### MnFe4Ni11 (Cm): solving for the biaxial strain in the (010) plane at a given maximum atomic spin moment

For MnFe4Ni11 (Cm), which biaxial strain in the (010) plane brings the maximum atomic spin moment to 3.071 μB, within 0.007 μB? Each trial is a PBE calculation in the unnamed plane-wave code. The available settings are -1.2, 0, +1.2 and +2.4 %. There are no runs at any other setting.

The first run is at 0 % and gives 3.050 μB. -1.2 % next, since the result is too low and a single run shows no direction. It gives 3.003 μB.

The result moved away from the target. So we try +1.2 % instead, on the opposite side: 3.087 μB. The search ends without a match. The target of 3.071 μB falls between the results for 0 % and +1.2 %, which are neighbours, but both miss the tolerance. +1.2 % comes closest with 3.087 μB. Interpolating linearly gives about +0.7 % for the target.